This search looks for the pressure that gives LuYN2 (P-3m1) a refractive index at 193 nm of 2.384. The tolerance is 0.005. Each run uses r2SCAN (shifted to the HSE06 gap) in VASP. Only 0, 4, 8, 12 and 16 GPa can be used. Other settings are not available for runs.

First run: at 0 GPa, the value is 2.459. The first run used the setting at one end of the range. Its value was too high. Only settings on one side remain. The next run uses 8 GPa. It gives 2.415. The last two runs define a straight line. It meets the target near 13.6 GPa. The run is made at 12 GPa, the nearest setting, and gives 2.381. This is within the tolerance. The search ends.

The table lists all runs described above. They appear in the order they were made.

```
pressure (GPa)  refractive index at 193 nm
0                                    2.459
8                                    2.415
12                                   2.381
```